One candidate at a time, r2SCAN calculations in VASP give the band gap of 10 crystals of space group P-3m1, until one reaches 1.505 eV within 0.060 eV. The calculations use structures relaxed with r2SCAN+D3(BJ).

The table lists the known mean atomic mass of every candidate.

```
candidate     mean atomic mass (u)
Hf2TiSe6                     97.63
Mg2In2Te2S3                  69.96
Hf2TiTe6                    130.05
Mg2In2Te2Se3                 85.60
Hf2TiS6                      66.36
Ga2NiS4                      46.63
Hf2TeSe3                    120.25
NbMoSe4                      84.12
Pd3P2S8                      49.05
Sn2TeSe3                    100.32
```

Among crystals of space group P-3m1, a higher mean atomic mass has mostly gone with a smaller band gap in earlier results. The search uses this as a guide. The band gap of Hf2TiTe6, the first candidate, comes out as 0.000 eV. Too low, so we move to a lower mean atomic mass: Mg2In2Te2S3, with 69.96 u, gives 1.508 eV. This crystal satisfies the target within tolerance and is the one sought.